# Selection from crystals that contain chromium by shear modulus

For 10 crystals that contain chromium, the aim was to find one with a shear modulus of 74.2 GPa, within 2.0 GPa. The shear modulus was obtained one candidate at a time, with SevenNet-l3i5 in SevenNet. The table below gives the volume per atom for each candidate, as obtained in earlier calculations.

| candidate | structure | volume per atom (Å³) |
|---|---|---|
| ZrCr3N4 | R-3m | 9.654 |
| CrMoC | P3m1 | 11.424 |
| Ba2HfCrO6 | P4/mmm | 13.891 |
| Ta3CrO8 | Immm | 12.058 |
| VCrN2 | P4/mmm | 8.807 |
| CrWCN | P3m1 | 9.516 |
| V4CrN5 | I4/m | 8.813 |
| TiCrNi2Sb2 | R3m | 17.424 |
| CrAl10W | P312 | 15.204 |
| CrNiTe2 | Imm2 | 20.157 |

Among crystals that contain chromium, earlier results indicate that the shear modulus is mostly lower where the volume per atom is larger. This served as a guide in the search.

A value of 62.1 GPa was obtained for Ta3CrO8, the first candidate. To bring the result up, ZrCr3N4 was taken next, as its volume per atom of 9.654 Å³ is smaller. It gave 73.5 GPa. With this value the target of 74.2 GPa is reached within the tolerance, and this crystal was taken as the answer after two runs.